My aim in this section is to find the biaxial strain in the (010) plane at which TaNb2VO10 (P1) attains a mean nearest-neighbour distance of 1.8323 Å, to within 0.0007 Å. The calculations were done with MACE-MPA-0, using MACE 0.3.16. The available data are limited to the settings -4.5, -3, -1.5 and 0 %.

The run at -3 %, with which I began, gives 1.8337 Å. It is known that stretching a crystal usually moves its atoms apart. With the current value too high, this points me towards -4.5 %, where the result is 1.8301 Å. The search ends without a setting that satisfies the tolerance. I find the target of 1.8323 Å enclosed by the results of the neighbouring settings -4.5 % and -3 %, yet both miss it by too much. The closest result is 1.8337 Å, for -3 %. Interpolating linearly between the two, I estimate that the target would be reached at about -3.6 %.